This search runs through 11 crystals that contain cadmium to find a formation energy of −1.679 eV/atom, allowing 0.080 eV/atom. Calculations with MACE-MPA-0 in MACE 0.3.16 are done for one crystal at a time.

For each candidate, the volume per atom is already available from previous calculations.

\begin{tabular}{lr}
\hline
candidate & volume per atom (Å³) \\
\hline
MgCdO2 (P3m1) & 14.510 \\
Mg5CdO6 (C2/m) & 10.383 \\
CdHg2S3 (Imm2) & 26.853 \\
MgCdO2 (Cm) & 14.430 \\
Sr2CdOsO6 (Fm-3m) & 14.383 \\
Cd2Sn3O8 (C2/m) & 14.194 \\
Zn3CdSe4 (P-43m) & 25.261 \\
CdPb3Te4 (C2/m) & 33.593 \\
Cd3Hg2Te3Se2 (R3m) & 34.412 \\
CdTiO3 (Pnma) & 11.354 \\
Mn2Cd2AsP (P4mm) & 16.919 \\
\hline
\end{tabular}

Earlier results for crystals that contain cadmium show that those with a larger volume per atom mostly have a higher formation energy. This guides the choice. For the first candidate, CdHg2S3, the calculated formation energy is −0.304 eV/atom. Since the value is too high, the search moves to a smaller volume per atom. Cd2Sn3O8, with 14.194 Å³, gives −1.629 eV/atom. The target was −1.679 eV/atom. This crystal meets it within the tolerance, so the search stops here.